**Nb3Sn (Cu3Au type): finding the biaxial strain in the (111) plane that gives a target mean nearest-neighbour distance**

At which biaxial strain in the (111) plane does the mean nearest-neighbour distance of Nb3Sn (Cu3Au type) come to 2.962 Å, within 0.002 Å? This is determined here by calculations with r2SCAN, carried out in VASP. Only the settings -1.5, -1, -0.5 and 0 % were available for the runs.

The search begins at -1 %, with a result of 2.948 Å. At this point the result is too low. It is known that stretching a crystal usually moves its atoms apart. This points the search toward -0.5 %, where the value is 2.963 Å. The result lies within the tolerance, and the search is complete after two runs. By interpolation between the results, a value of exactly 2.962 Å corresponds to about -0.533 %.